**Finding the strain along [110] under uniaxial stress that gives BaBiBrO2 (I4mm) the uniaxial stress we want**

We run SIESTA with PBEsol+D3(BJ) on BaBiBrO2 (I4mm) and change the strain along [110] under uniaxial stress until the uniaxial stress lands on -1.251 GPa, within 0.200 GPa. The settings we can actually compute are -2, -1, +1 and +2 %, and that is the full list.

The first run, at +1 %, gives 1.103 GPa. Right now we are too high. Here the physics helps: more stretching needs more tensile stress. That points us to -2 %, which gives -2.325 GPa. Fitting a straight line to the last two results, we land at roughly -1.1 %. The closest setting is -1 %, and there we get -1.149 GPa. We now hit -1.251 GPa within the tolerance, which finishes the search after three runs.

Below, the runs appear in the order we made them, each one as described above.

```json
[
  {"strain (%)": 1, "uniaxial stress (GPa)": 1.103},
  {"strain (%)": -2, "uniaxial stress (GPa)": -2.325},
  {"strain (%)": -1, "uniaxial stress (GPa)": -1.149}
]
```